The goal is a volume per atom of 20.7 Å³, within 0.1 Å³, for WSe2 (P6_3/mmc). The setting to adjust is the biaxial strain in the (0001) plane, and each run uses vdW-DF-C09 in SIESTA. Runs can only be set up at the following settings: -1.2, 0, +1.2 and +2.4 %.

We start at 0 % and obtain 20.3 Å³.
So far the result is too low, and it is known that stretching a crystal usually gives it more volume. The search therefore continues with +1.2 % and obtains 20.7 Å³.
The target of 20.7 Å³ is now met within the tolerance, and the search is complete.